The question here is at which biaxial strain in the (0001) plane the density of AlGaIn2P4 (R3m) reaches 4.16 g/cm³, within 0.01 g/cm³. Calculations with r2SCAN in VASP 6.6.1 are used to answer it. Calculations are available only at the following settings: -1.6, -0.8, 0, +0.8 and +1.6 %.

Starting at 0 %, the result is 4.07 g/cm³.

The value so far is too low. Since stretching a crystal usually lowers its density, the next setting to try is -1.6 %, which gives 4.17 g/cm³.

That is close enough to the target of 4.16 g/cm³, and the search stops.

For reference, an interpolation between the runs gives about -1.440 % for exactly 4.16 g/cm³.